At which pressure does the volume per atom of ScAlGa2N4 (Pm) reach 11.459 Å³, within 0.020 Å³? Calculations with PET-OMAD-S+D3(BJ) in UPET answer this. Values are available at 0, 2, 4 and 6 GPa. Other settings have no entries.

First run: at 0 GPa, 11.598 Å³. Because pressure lowers the volume per atom, a value that is too high calls for a move to 4 GPa. The run with 4 GPa gives 11.351 Å³. The last two runs give a linear estimate of about 2.3 GPa. The next run is at 2 GPa, the nearest available setting. It gives 11.472 Å³. That is within the tolerance. In total the search took three runs.

The table below lists all runs described above, in the order they were made.

```
pressure (GPa)  volume per atom (Å³)
0                             11.598
4                             11.351
2                             11.472
```